## Which of the crystals of space group P4mm has the required density

Target: a density of 2.5 g/cm³, within 0.5 g/cm³, among 16 crystals of space group P4mm. Candidates were calculated one by one with PBE in VASP 6.6.1.

The candidates with their known mean atomic mass:

```json
[
  {"candidate": "PtRhRu2", "mean atomic mass (u)": 125.03},
  {"candidate": "Hf2V2SiGe", "mean atomic mass (u)": 93.26},
  {"candidate": "InNiO3", "mean atomic mass (u)": 44.30},
  {"candidate": "Al3FeNi3Cu", "mean atomic mass (u)": 47.05},
  {"candidate": "TiTaW2", "mean atomic mass (u)": 149.12},
  {"candidate": "TiCoCuPd", "mean atomic mass (u)": 69.19},
  {"candidate": "Ti2CuAg", "mean atomic mass (u)": 66.79},
  {"candidate": "W3MoO12", "mean atomic mass (u)": 52.47},
  {"candidate": "Hf3WCN3", "mean atomic mass (u)": 96.67},
  {"candidate": "La2Pd3IrGe4", "mean atomic mass (u)": 107.98},
  {"candidate": "Ca2HfSnO6", "mean atomic mass (u)": 47.34},
  {"candidate": "Ca2Li2SbAs", "mean atomic mass (u)": 48.45},
  {"candidate": "Zr2Ge2PCl", "mean atomic mass (u)": 65.69},
  {"candidate": "MgSc2Si2", "mean atomic mass (u)": 34.08},
  {"candidate": "BaYFeCuO5", "mean atomic mass (u)": 47.29},
  {"candidate": "MnFeNi3Pt3", "mean atomic mass (u)": 109.01}
]
```

Going by earlier results for crystals of space group P4mm, candidates with a higher mean atomic mass should mostly have a higher density, so the choice is made on that basis.

We began with BaYFeCuO5, which gives 5.9 g/cm³. Above the target, hence a lower mean atomic mass: MgSc2Si2, with 34.08 u, gives 2.2 g/cm³. So this is the one, and the search is complete after two runs.